**Screening crystals that contain magnesium for a target mean nearest-neighbour distance**

Which of 13 crystals that contain magnesium has a mean nearest-neighbour distance of 1.7915 Å, to within 0.0300 Å? To answer this, the mean nearest-neighbour distance is calculated for one candidate at a time, with RPBE in SIESTA 5.4.2. As a guide, the table below shows the mean atomic mass of each candidate, known beforehand.

```
candidate       structure  mean atomic mass (u)
MgCdSeS              P3m1                  61.9
MgZnO2               P3m1                  30.4
MgTe          zinc blende                  76.0
MgZn3Cd2O6             Cm                  45.1
Mg3Cd            P6_3/mmc                  46.3
Mg4TeSe3              R3m                  57.7
Mg2ZnCd3Se5S         P3m1                  73.2
Mg3In3SiGe             Pm                  64.8
MgZnO2               R-3m                  30.4
Mg3In3SiGe             P1                  64.8
Mg3ZnCd2O6             Cm                  38.3
MgSeO4               Cmcm                  27.9
MgAlInS4             Imma                  42.0
```

Within crystals that contain magnesium, earlier calculations suggest that a higher mean atomic mass usually comes with a larger mean nearest-neighbour distance. That tendency guides which candidate is tried next.

Starting with MgCdSeS, we obtain a mean nearest-neighbour distance of 2.6004 Å.

That is too high, so the next candidate is a crystal with a lower mean atomic mass: MgZnO2 (P3m1), whose mean atomic mass is 30.4 u. It gives 2.0235 Å.

The result is above the target. We therefore move to a lower mean atomic mass and take MgSeO4 (27.9 u), which gives 1.7841 Å.

Since this agrees with 1.7915 Å, the crystal sought has been found, after three runs.